### Biaxial strain in its plane as a handle on the electron affinity of MoO3 (single layer)

In this exercise, the biaxial strain in its plane is varied until the electron affinity of MoO3 (single layer) lies within 0.01 eV of 6.81 eV. The electron affinity is calculated with PBEsol in VASP. For this exercise, the available settings are limited to 0, +0.5, +1 and +2 %.

The search begins at 0 %, which gives 6.85 eV. Since the starting setting was an extreme one and its result came out too high, the search can only move in one direction. Trying +1 % gives 6.76 eV. The last two runs, joined by a straight line, point to about +0.44 %. At +0.5 %, the nearest setting available, the result is 6.80 eV. That is close enough to 6.81 eV to lie within the tolerance, so the search stops after three runs.